Tuning the in-plane stress of ZrTi3O8 (P2/m) by biaxial strain in the (100) plane

We look for the biaxial strain in the (100) plane at which the in-plane stress of ZrTi3O8 (P2/m) reaches -11.6 GPa, within 1.0 GPa, using rigid-ion Morse in LAMMPS. The available settings are -3, -1.5, +1.5 and +3 %, and runs are limited to these.

Starting at -1.5 %, the calculation yields -5.8 GPa. It is known that more stretching needs more tensile stress. As the current value is too high, the search moves to -3 % and obtains -12.0 GPa. This lies within the tolerance of the target, so the search ends after two runs.